## Finding the biaxial strain in the (0001) plane at which Ga4SeS3 (P3m1) reaches a target minimum direct gap

To locate the biaxial strain in the (0001) plane at which Ga4SeS3 (P3m1) attains a minimum direct gap of 1.94 eV within 0.04 eV, we performed HSE06@PBE calculations in GPAW at several settings. Before these calculations, the crystal structures had been relaxed with PBE+D3(BJ). Within the present set of calculations, the setting can take only the values -1.6, -0.8, 0, +0.8 and +1.6 %, and values in between are not accessible.

The first run, at 0 %, gives 2.15 eV.

Since the value is too high and a single point cannot indicate which way to proceed, a second run at −0.8 % follows. It gives 2.36 eV.

The linear estimate from the last two runs places the target at roughly +0.80 %, so the next run is made at +0.8 %, the nearest setting available. It gives 1.95 eV.

With this value inside the tolerance, the search is complete after three runs.